# Crystals of four elements screened for a given effective electron mass

The task was to find which of 9 crystals of four elements had an effective electron mass of 0.08 mₑ, within 0.02 mₑ. The effective electron mass was calculated with r2SCAN in VASP for one candidate at a time. We started from the band gap of the candidates, which earlier calculations had already provided, as given below.

| candidate | band gap (eV) |
|---|---|
| Ta2Fe2BiSb (P-4m2) | 1.1 |
| Ga3In3AsP5 (P3m1) | 1.0 |
| Zn4Cd2Te3S3 (Cm) | 1.0 |
| SrAl2B2O7 (R32) | 5.3 |
| LaLuY2O6 (Pm) | 4.4 |
| Sr6BiAsN2 (Fm-3m) | 0.7 |
| ZnCd2HgSe4 (Pm) | 0.6 |
| Cd5TeSeS3 (Imm2) | 0.9 |
| CsKGe2I6 (R3m) | 1.2 |

We used a trend seen in earlier results for crystals of four elements: a larger band gap mostly went with a larger effective electron mass.

First, Cd5TeSeS3 was calculated, giving an effective electron mass of 0.12 mₑ. The result was above the target, and we moved to a smaller band gap with Sr6BiAsN2 (0.7 eV), which gave 0.25 mₑ. Against expectation from the rule of thumb, the value for Sr6BiAsN2 moved away from the target, so other factors besides band gap played a part. The search was continued. Because the last result was too high, ZnCd2HgSe4, with a smaller band gap of 0.6 eV, was calculated next and gave 0.07 mₑ. With this result close enough to 0.08 mₑ, the search among the crystals was complete.